# Screening point defects in crystals that contain arsenic by change in volume per atom

Which of 16 point defects in crystals that contain arsenic has a change in volume per atom of −2.3 %, to within 0.2 %? The change in volume per atom is calculated for one candidate at a time, with PET-OMat-S in UPET 0.3.1. For each candidate the distance to the site's neighbours is known from earlier work, and the values are shown below.

```
candidate     crystal structure                                             defect  mean distance to neighbours (Å)
Al3GaIn3As7                 R3m                         Ge-doped, cell of 42 atoms                             2.49
Ga4In2As3P3                P3m1                         Mg-doped, cell of 36 atoms                             2.54
Ga3In3Sb2As4               P3m1                         Ge-doped, cell of 36 atoms                             2.48
In2AsP                      R3m                         Fe-doped, cell of 28 atoms                             2.39
InPd5As                  P4/mmm                         Pt-doped, cell of 28 atoms                             2.87
In4As3P                    Pmm2                                           8.33% Te                             2.93
In3Sb2As                   P3m1                                           16.7% Pb                             2.87
Al2Ga6As7P                 P3m1                         Zn-doped, cell of 48 atoms                             2.46
GaBAs2                    P-4m2                         Te-doped, cell of 32 atoms                             2.79
Al2Ga2AsP3                   Pm  12.5% Pb, +3.6% biaxial strain in the (100) plane                             2.68
CuAgAs2Te2               Pmn2_1                         Se-doped, cell of 24 atoms                             2.59
Ga2InAs2P                  Imm2                                              25% S                             2.57
GaAl3As4                   P2/m                         Pb-doped, cell of 32 atoms                             2.88
InAs                zinc blende                                           6.25% Pb                             2.77
TaNb3As2P2                   Cm                         Mo-doped, cell of 24 atoms                             2.55
LaAsO4                   I4_1/a                          P-doped, cell of 60 atoms                             1.57
```

For point defects in crystals that contain arsenic, previous calculations suggest that the distance to the site's neighbours and the change in volume per atom tend to rise together. We choose the next candidate on that basis.

For Mg-doped Ga4In2As3P3, the first candidate, the calculated change in volume per atom is −0.9 %.

This is too high, so the next candidate should have a smaller distance to the site's neighbours: Fe-doped In2AsP, with 2.39 Å. It gives −2.4 %.

This is the crystal we were looking for, so the search stops here.